For CoRuSn2 (P2_1), the aim is a density of 9.857 g/cm³ within 0.010 g/cm³. The biaxial strain in the (010) plane is varied, and each setting is calculated with PBE in VASP. The calculations are restricted to the following settings: -1, -0.5, 0, +0.5 and +1 %.

We begin at +0.5 %, which yields 9.695 g/cm³. With the value too low, the choice of the next setting follows from the fact that stretching a crystal usually lowers its density. Accordingly, -0.5 % is tried next, and it yields 9.802 g/cm³. A straight line through the last two runs reaches the target at about -1.01 %. The nearest available setting is -1 %, which gives 9.854 g/cm³. This is within the tolerance of the target, so the search ends here.

For reference, every run from the preceding steps is collected here in chronological order.

```
strain (%)  density (g/cm³)
0.5                   9.695
-0.5                  9.802
-1                    9.854
```